**Screening crystals with the wurtzite structure by band gap**

Among 11 crystals with the wurtzite structure, we look for one with a band gap of 2.294 eV ± 0.100 eV. Candidates are calculated one by one with r2SCAN in GPAW. The crystal structures had been relaxed with PBE before these calculations. The table lists the known mean atomic mass of every candidate.

\begin{tabular}{lr}
\hline
candidate & mean atomic mass (u) \\
\hline
MgSe & 51.6 \\
AlSb & 74.4 \\
HgS & 116.3 \\
FeSe & 67.4 \\
InN & 64.4 \\
ZnO & 40.7 \\
GaN & 41.9 \\
AlN & 20.5 \\
CdS & 72.2 \\
ZnSe & 72.2 \\
GaP & 50.3 \\
\hline
\end{tabular}

Earlier calculations on crystals with the wurtzite structure show mean atomic masses and band gaps mostly moving in opposite directions: a higher mean atomic mass tends to come with a smaller band gap. The search relies on this.

The first calculation, for AlN, gives a band gap of 4.739 eV. This is too high, so the next candidate has a higher mean atomic mass: InN, at 64.4 u. It gives 0.000 eV. A straight line through the two latest results reaches the target at a mean atomic mass near 43.1 u. GaN has the closest mean atomic mass of the remaining crystals, 41.9 u, and yields 2.273 eV. The result meets the target, so this crystal ends the search.